We searched 14 crystals that contain fluorine for one with a minimum direct gap of 10.8 eV, within 0.2 eV, calculating the minimum direct gap of each candidate in turn with PBE0 in VASP 6.6.1. Before these calculations, the structures were relaxed with PBE.

The known mean atomic mass of each candidate is given below.

```
candidate,structure,mean atomic mass (u)
InF3,R-3c,42.95
PbBrF,P4/nmm,102.03
AlF3,R-3c,20.99
RbAlF4,P4/mbm,31.41
GaF3,R-3c,31.68
CsBiF6,R-3,56.98
CdPbF4,P4/mmm,65.93
InF3,ReO3 type,42.95
YF3,ReO3 type,36.48
CsAgF2,R-3m,69.69
YHF2,P4/mmm,31.98
RbTlF4,P4/mbm,60.97
CsSbF6,R-3,46.08
PbF2,fluorite,81.73
```

We used a trend seen in earlier results for crystals that contain fluorine: a higher mean atomic mass mostly went with a smaller minimum direct gap. The first candidate was RbTlF4, whose minimum direct gap came out at 5.2 eV. The result was below the target, and we moved to a lower mean atomic mass with AlF3 (20.99 u), which gave 10.7 eV. This crystal met the requirement, and no further candidates were checked.